The question is which share of Re replaced by V brings the lattice parameter a of AlRe3 (Fm-3m) to 6.116 Å within 0.006 Å. I calculate this with PBEsol in Quantum ESPRESSO. I can give results for 0, 33.3, 66.7 and 100 % only, since these are the settings at which runs are possible.

The run at 66.7 % comes first and gives 6.014 Å. That is too low, and from one run I cannot tell which way to go, so I make a second run at 100 %. It gives 5.988 Å. That moved away from the target, so the next run is at 33.3 %, on the other side, with 6.069 Å. The last step went the right way but not far enough, so I go on to 0 %. It gives 6.116 Å. That is close enough to the target of 6.116 Å, and the search ends here.